Selecting a crystal from crystals of space group P-4c2 by its lattice parameter a

The aim of this numerical experiment is to find, among 9 crystals of space group P-4c2, one whose lattice parameter a is 5.763 Å within 0.030 Å. The lattice parameter a is calculated with PBE in VASP, one candidate at a time.

The following table lists the mean atomic mass of each candidate, which is already known.

| candidate | mean atomic mass (u) |
|---|---|
| Co2NiSi2 | 47 |
| MnRu3Sn6 | 107 |
| CoRu3Si6 | 53 |
| Ga2Ni2Sn | 75 |
| MnGa3Ru | 73 |
| CoRuSi3 | 49 |
| Mn2Ga2Ge | 64 |
| NiRu3Ge6 | 80 |
| CoRuP3 | 51 |

In earlier results for crystals of space group P-4c2, those with a higher mean atomic mass have mostly shown a larger lattice parameter a too, and the selection of candidates relies on this. The calculation for CoRuP3, the first candidate, yields 5.150 Å. This is too low, so the next candidate should have a higher mean atomic mass. We choose NiRu3Ge6, whose mean atomic mass is 80 u, and obtain 5.772 Å. This crystal thus meets the target within the tolerance, which concludes the search after two runs.